At what biaxial strain in the (0001) plane does the in-plane stress of NaNbO3 (R3m) reach -4.3 GPa, to within 0.4 GPa? This question is addressed here by calculations with r2SCAN in the unnamed plane-wave code. The set of settings at which calculations were possible is limited to -1.5, -0.75, +0.75 and +1.5 %.

The search begins at -0.75 %, where the value obtained is -2.1 GPa.

Given that the present result is too high, and given that more stretching needs more tensile stress, the appropriate next setting is -1.5 %. It gives -4.4 GPa. The result is therefore within the tolerance, and the search concludes.